ZrO2 (fluorite): finding the pressure that gives the wanted minimum direct gap

Target: a minimum direct gap of 3.80 eV for ZrO2 (fluorite), within 0.01 eV. To get there, the pressure is changed and each run is calculated in ABINIT with PBE. We can set up runs at 0, 4, 8, 12 and 16 GPa and at no other setting.

Run 1, at 0 GPa, yields 3.75 eV. With the first run at the end of the range and the result too low, the search can only go one way. 4 GPa comes next and gives 3.80 eV. That is within the tolerance of the target, so the search stops here.